**Finding the biaxial strain in the (001) plane that gives Cu2HgSnSe4 (I-42m) the wanted strain normal to the plane**

This entry searches for the biaxial strain in the (001) plane at which the strain normal to the plane of Cu2HgSnSe4 (I-42m) is −1.15 %, allowing 0.30 %. r2SCAN calculations in VASP supply the values. The calculations can be set up at -2, -1, +1 and +2 %, and at no other settings.

Starting at +2 %, the calculation gives −2.76 %. So far the result is too low. It is known that a crystal that is stretched in a plane usually gets thinner across it. That points to +1 % as the next setting, and it gives −1.35 %. This meets the target of −1.15 % within the tolerance, which ends the search.